The aim is to find, among 14 crystals of space group R3m, a crystal whose Young's modulus is 144 GPa to within 10 GPa. Candidates were calculated one after another using MACE-MPA-0 in MACE 0.3.16. For each candidate, the volume per atom has already been calculated. These values are collected below.

| candidate | volume per atom (Å³) |
|---|---|
| Mg3CdSiSnO8 | 11.5 |
| Zn6CdTe5Se2 | 29.0 |
| Co2Ni2IrSi10 | 13.6 |
| Al2Ga2AsN3 | 13.4 |
| CoNi3Ag4 | 14.6 |
| GaB6P7 | 12.6 |
| Al4GaSb5 | 29.9 |
| CuGeAsSe | 22.4 |
| GdAgS2 | 26.6 |
| LuTlSeS | 27.0 |
| AuSbTe2 | 29.0 |
| Al5AsP3N | 19.1 |
| HfVCN | 10.5 |
| Co2NiRu | 11.9 |

In earlier results for crystals of space group R3m, crystals with a larger volume per atom have mostly shown a lower Young's modulus. This observation is used to choose among the candidates. Starting with Co2NiRu, the result is 302 GPa. To lower the result, a candidate with a larger volume per atom is needed. CuGeAsSe, at 22.4 Å³, gives 56 GPa. The last two results define a straight line. It reaches the target at a volume per atom of about 18.6 Å³. Among those left, Al5AsP3N is closest, at 19.1 Å³, and gives 88 GPa. Linear estimate from the last two results: a volume per atom of about 13.3 Å³. The closest remaining candidate is Al2Ga2AsN3, at 13.4 Å³. It gives 144 GPa. Since the value is within the tolerance, this crystal is identified as the one sought, and no further candidates need to be examined.